# A search of crystals that contain vanadium for a target energy of the first bright exciton

The task is to find, among 9 crystals that contain vanadium, a crystal whose energy of the first bright exciton is 3.77 eV, allowing a deviation of 0.01 eV. We calculate the candidates one after another with HSE06+BSE in VASP. The crystal structures used here had previously been relaxed with r2SCAN. We start from earlier calculations, which provide the refractive index at 589 nm with excitons of each candidate. The following table summarizes them.

| candidate | structure | refractive index at 589 nm, with excitons |
|---|---|---|
| ScVO4 | I4_1/a | 2.43 |
| YVO4 | I4_1/amd | 2.07 |
| VAlO4 | Cmcm | 2.11 |
| YVO4 | I4_1/a | 2.21 |
| VInO4 | Cmcm | 2.10 |
| VGaO4 | Cmcm | 2.15 |
| YScV2O8 | I-4 | 2.33 |
| VGa3O7 | R3m | 2.05 |
| ScVO4 | Cmcm | 2.19 |

It helps to know a trend seen in earlier results for crystals that contain vanadium: a higher refractive index at 589 nm with excitons usually comes with a lower energy of the first bright exciton. We rely on this trend when picking candidates.

We begin with VInO4. Its energy of the first bright exciton comes out as 3.71 eV. Since the value is too low, the next candidate should have a lower refractive index at 589 nm with excitons. We take VGa3O7 (2.05) and find 3.77 eV. This crystal meets the target within the tolerance, which concludes the search.